Progress on screening crystals that contain magnesium by minimum direct gap

This search goes through 14 crystals that contain magnesium looking for a minimum direct gap of 2.826 eV, within 0.200 eV. We run PBEsol in VASP 6.6.1 on one candidate at a time. For the geometry, we relied on structures relaxed earlier with PBE. Here is the mean atomic mass of each candidate, which we already know:

```
candidate	structure	mean atomic mass (u)
MgTi2O5	Cmcm	25.00
MgZnSi2O6	R3	24.18
Mg3CdGe4O8	Pm	37.74
CaMg2HgO4	R3m	44.16
MgHf2O5	Cmcm	57.66
MgZn7O8	Pm	38.12
CaMgZn2O4	P-42m	32.39
CaMg2HgSe4	R3m	75.65
MgF2	rutile	20.77
MgCdS2	P3m1	50.21
MgAlInO4	R3m	32.87
MgF2	Imma	20.77
Mg6Te2SeS3	P31m	48.02
Mg2ZnCdTe4	Cm	92.10
```

For crystals that contain magnesium, past results suggest that a smaller minimum direct gap usually comes with a higher mean atomic mass. We pick candidates with that in mind.

Starting with CaMg2HgO4, we get a minimum direct gap of 1.300 eV. Since we fell short, the next candidate is MgTi2O5, whose mean atomic mass is lower at 25.00 u. It comes out at 2.744 eV. So this is the crystal we were looking for, and the search ends after two runs.